Which of 12 films that contain strontium has an ionisation energy of 4.678 eV, within 0.100 eV? This is found by calculations with r2SCAN in VASP, one candidate at a time. The crystal structures were relaxed beforehand with PBEsol. This is a different method. Earlier calculations give the following values of band gap for the candidates.

```
candidate          crystal structure                     film  band gap (eV)
SrZn2SbAs(11-20)                P3m1                    6.5 Å          0.900
Sr2Ca2H7Br(010)                    –  14 Å, Br at the surface          3.590
SrZnNF(100)                   P4/nmm                    7.3 Å          1.320
SrZn2Sb2(11-20)                P-3m1                    9.0 Å          0.967
Sr2Zn2BiAsF2(100)                  –   8 Å, Bi at the surface          0.327
Sr2ZnWO6(010)                 P2_1/c                    5.6 Å          3.468
Sr2Zn2SbAsF2(100)                  –   8 Å, Sb at the surface          0.737
BaSrO2(110)                   P4/mmm                   10.7 Å          2.353
SrHfO3(100)                   I4/mcm                   11.4 Å          4.465
SrCd2SbAs(11-20)                   –   9 Å, As at the surface          0.856
Cs5Sr2Sb3(100)                I4/mmm                   11.7 Å          0.380
SrCaPBr(110)                       –   9 Å, Ca at the surface          0.885
```

The choice is guided by earlier results for films that contain strontium. In these, a larger band gap mostly went with a higher ionisation energy.

The first candidate is Sr2ZnWO6(010). Its ionisation energy comes out as 5.405 eV. The result is too high. A smaller band gap is therefore sought. SrZnNF(100) is chosen (1.320 eV), and it gives 4.634 eV. This crystal is accordingly the one looked for, and no further crystals are examined.